### Searching crystals of space group P-6m2 for a given formation energy

Which of 10 crystals of space group P-6m2 has a formation energy of -3.11 eV/atom, within 0.09 eV/atom? The formation energy was calculated for one candidate at a time with r2SCAN in VASP. The following table lists the mean nearest-neighbour distance of each candidate, taken from earlier calculations.

| candidate | mean nearest-neighbour distance (Å) |
|---|---|
| Th2Au3Pt | 2.89 |
| Li2CdPb | 2.69 |
| NbVCN | 2.05 |
| Sc2AlInO6 | 2.00 |
| Cr6GeSn | 2.45 |
| Ti2CN | 2.05 |
| Sc5InN6 | 2.15 |
| MgZnO2 | 2.00 |
| IrRu3 | 2.64 |
| Pd4SiGe | 2.55 |

The selection is guided by earlier results for crystals of space group P-6m2: in these, a larger mean nearest-neighbour distance mostly goes with a higher formation energy. A first calculation on Ti2CN yields -1.36 eV/atom. The value lies above the target. Sc2AlInO6, whose mean nearest-neighbour distance is smaller at 2.00 Å, is therefore calculated next and gives -3.13 eV/atom. The result falls within the tolerance, so this crystal is the one that was looked for, and the search ends after two runs.